### Effect of biaxial strain in the (010) plane on the volume per atom of Ti2TaMoSe8 (Pmm2)

The aim is to find the biaxial strain in the (010) plane at which the volume per atom of Ti2TaMoSe8 (Pmm2) reaches 21.94 Å³, within 0.07 Å³. This is determined by calculations with rev-vdW-DF2 in VASP 6.6.1. No settings other than -2.4, -1.2, 0, +1.2 and +2.4 % are accessible to calculation.

Starting at 0 %, the calculation gives 21.56 Å³. At this stage the result was too low. It is known that stretching a crystal usually gives it more volume. Accordingly, the search moved to +2.4 %, where the calculated value was 22.34 Å³. Drawing a straight line through the two latest results gives about +1.2 % for the target. The run is made at +1.2 %, the nearest available setting, and yields 21.94 Å³. The run at +1.2 % gives 21.94 Å³, which meets the target. In total, three runs were made.